# Identifying a crystal with a prescribed maximum zone-centre phonon frequency without LO shift among crystals of three elements

We searched among 12 crystals of three elements for one with a maximum zone-centre phonon frequency without LO shift of 198.52 cm⁻¹, within 20.00 cm⁻¹, calculating the maximum zone-centre phonon frequency without LO shift with LDA in GPAW for one candidate at a time. The candidates and their mean nearest-neighbour distance, taken from earlier calculations, are summarised in the following table.

\begin{tabular}{lrr}
\hline
candidate & structure & mean nearest-neighbour distance (Å) \\
\hline
KPbSb & P4/nmm & 3.238 \\
Na2ICl & R-3m & 2.882 \\
CaMoS4 & I4\_1/a & 2.293 \\
HfSiC2 & P-4m2 & 1.977 \\
ScGaPd2 & Heusler & 2.699 \\
ZnHgO2 & R3m & 1.974 \\
Be2BiI & P3m1 & 2.440 \\
Al2CuAg & P-6m2 & 2.582 \\
YPtBi & half-Heusler & 2.851 \\
LuPtBi & half-Heusler & 2.821 \\
Mg3ZnSe4 & P4/mmm & 2.642 \\
LiPbBi & half-Heusler & 3.122 \\
\hline
\end{tabular}

Earlier results for crystals of three elements show that those with a larger mean nearest-neighbour distance mostly have a lower maximum zone-centre phonon frequency without LO shift, and this trend guided the choice among the candidates. For the first candidate, Be2BiI, we obtain a maximum zone-centre phonon frequency without LO shift of 501.55 cm⁻¹. This is above the target, so we turned to a crystal with a larger mean nearest-neighbour distance, namely LiPbBi (3.122 Å), which gives 171.87 cm⁻¹. The value falls short of the target, and we therefore selected Na2ICl, whose mean nearest-neighbour distance of 2.882 Å is smaller. Its calculation gives 201.18 cm⁻¹. This candidate is accordingly the crystal in question, which brought the search to an end.